**Which of the crystals that contain lead has the wanted band gap?**

The task is to find which of 13 crystals that contain lead has a band gap of 4.032 eV, within 0.100 eV. The band gap is calculated one candidate at a time with HSE06 in VASP. Before these calculations, the structures were relaxed with r2SCAN, which is a different method from the one used for the values here. For each candidate, the mean atomic mass is already known, as listed below.

```
candidate	structure	mean atomic mass (u)
SnPb2Te2Se	P-3m1	144.5
Zn2SnPbSb2As2	Fmm2	106.3
MgTi2PbO6	Pmm2	42.3
Mo3PbO8	Immm	51.9
Sc2SnPbO6	R3	51.2
NbPb2BiO6	Amm2	81.2
Ca2Pb	Pnma	95.8
MnPbSbF	P4/nmm	100.7
Pb4Bi2O	I4/mmm	180.4
HgPb2Te3	Immm	166.3
SrAl2PbO6	R32	44.5
SrAl2PbO6	I-42m	44.5
Ba2ZrPbO6	P4/mmm	66.9
```

For crystals that contain lead, earlier results suggest a trend: the mean atomic mass and the band gap tend to move in opposite directions, so those with a higher mean atomic mass mostly have a smaller band gap. This guides which one to pick.

For the first run I took SrAl2PbO6 (R32), and the result is 0.874 eV.

Since the value falls short, the next candidate is MgTi2PbO6, whose mean atomic mass of 42.3 u is lower. The result is 4.091 eV.

This crystal is the answer, since its result is within the tolerance of the target.